Using VASP and PBE+D3(BJ), we search for the biaxial strain in the (001) plane at which SnSeS (P1) reaches a mean nearest-neighbour distance of 2.631 Å within 0.001 Å. Calculations are available only at the following settings: -0.5, 0, +0.5 and +1 %.

At 0 %, the first result is 2.626 Å.

Physics tells us that stretching a crystal usually moves its atoms apart. With the current value too low, the search moves to +0.5 %, which gives 2.631 Å. With this result inside the tolerance, the search ends after two runs.